Which of 8 films that contain nitrogen has an ionisation energy of 5.3 eV, within 0.1 eV? We calculate the ionisation energy with PBE in GPAW 26.7.0, one candidate at a time. Before these calculations, the structures had been relaxed with another method, r2SCAN. For each candidate we already have the band gap from previous calculations:

| candidate | crystal structure | film | band gap (eV) |
|---|---|---|---|
| Sn3N4(0001) | P6_3/m | 6.9 Å | 0.20 |
| NaNO2(110) | Imm2 | 12.1 Å | 2.46 |
| InN(10-10) | wurtzite | 12.4 Å | 0.27 |
| BN(110) | zinc blende | 7.7 Å | 2.39 |
| GaN(110) | zinc blende | 8.0 Å | 1.59 |
| In3As2N(100) | I-4m2 | 4.1 Å | 0.30 |
| SiGeSnN4(010) | P2_1/m | 4.7 Å | 0.16 |
| InAlN2(100) | Pna2_1 | 8.6 Å | 1.02 |

Among films that contain nitrogen, earlier results suggest that the ionisation energy is mostly higher when the band gap is larger. The search makes use of this trend.

For In3As2N(100), the first candidate, the calculated ionisation energy is 4.6 eV.

Too low. The next choice is GaN(110), with a larger band gap of 1.59 eV, and it yields 5.7 eV.

Drawing a straight line through the previous two points, the target should be near a band gap of 1.12 eV. The nearest remaining candidate is InAlN2(100), at 1.02 eV, which gives 5.2 eV.

This crystal is the one we were looking for, so the search ends after three runs.